The following question is considered: which of 16 crystals that contain germanium has a minimum direct gap of 1.6 eV, within 0.2 eV? The minimum direct gap is obtained with HSEsol in VASP 6.6.1, one candidate after another. The crystal structures had been relaxed beforehand with r2SCAN. Values of the mean atomic mass, known beforehand for every candidate, are collected in the following table.

| candidate | structure | mean atomic mass (u) |
|---|---|---|
| SiGe2Sn | P-4m2 | 73.0 |
| La2SiGeO7 | Cm | 44.6 |
| Sc2GeSnO7 | Cm | 35.7 |
| SiGe4 | I-4m2 | 63.7 |
| GeC | P6_3mc | 42.3 |
| Ge2Sb2Se5 | Cm | 87.1 |
| Ge4PbTe2Se3 | R3m | 99.0 |
| TiGeO4 | P2_1/c | 30.7 |
| SiGeO4 | P2_1/c | 27.5 |
| ZrTi2GeO8 | Cm | 32.3 |
| Ge2BiSbTe5 | Cm | 123.8 |
| CdCu2GeTe4 | I-4 | 102.8 |
| Ge3P4 | P-43m | 48.8 |
| GeO2 | P3_221 | 34.9 |
| Mg2GeSnO6 | R3 | 33.6 |
| CdGeP2 | I-42d | 61.7 |

In earlier results for crystals that contain germanium, the minimum direct gap mostly falls as the mean atomic mass rises, a higher mean atomic mass going with a smaller minimum direct gap. This trend guides the selection.

The calculation is first performed for La2SiGeO7, yielding a minimum direct gap of 6.0 eV. This result is too high, so a crystal with a higher mean atomic mass is taken next: CdCu2GeTe4, with a mean atomic mass of 102.8 u. It gives 0.5 eV. A straight line through the last two points meets the target at a mean atomic mass of about 91.2 u. The candidate nearest to this among those left is Ge2Sb2Se5 (87.1 u), which gives 0.4 eV. The result obtained for Ge2Sb2Se5 does not follow the expected trend and moves away from the target. Hence the mean atomic mass is not all that counts, and additional candidates are calculated. Since the value falls short of the target, a candidate with a lower mean atomic mass is chosen, namely SiGe2Sn (73.0 u). The calculation yields 0.6 eV. This result is too low, so a crystal with a lower mean atomic mass is taken next: CdGeP2, with a mean atomic mass of 61.7 u. It gives 1.6 eV. Since this value lies within the tolerance, the crystal is identified as the one that was sought, five runs having been made in all.